The aim was a band gap of 0.67 eV for BaAg2GeS4 (I-42m), with a tolerance of 0.01 eV, reached by varying the isotropic strain. All runs were done in the unnamed plane-wave code at the PBE level. Runs were available for -3, -2.25, -1.5, -0.75 and 0 %, and only for these.

At 0 %, the starting point, the result was 0.55 eV. The value from the first run was too low. That run had used an extreme setting, so all remaining settings lay on one side of it, and -0.75 % came next, giving 0.59 eV.

Taking a straight line through the previous two runs, the target lay at about -2.25 %. -2.25 % was the nearest setting available and gave 0.67 eV. Since this met the target within the tolerance, the search was complete after three runs.